I want to know at what strain along [010] under uniaxial stress the band gap of Si2GeO6 (C222) comes to 4.820 eV, within 0.005 eV, and I determine this from revTPSS calculations run in VASP 6.6.1. All structures used here had already been relaxed with PBEsol. Runs are available only at 0, +1, +2 and +3 %.

Starting point: 0 %, with a result of 4.911 eV.

The first run was at the end of the setting range, and its value was too high. With only one direction left, I moved to +1 %, which gave 4.890 eV.

That step went the right way but not far enough, so I moved on to +3 %. It gives 4.817 eV.

This is close enough to the target of 4.820 eV, and the search ends after three runs.

An interpolation between the runs puts the exact value of 4.820 eV at about +2.92 %.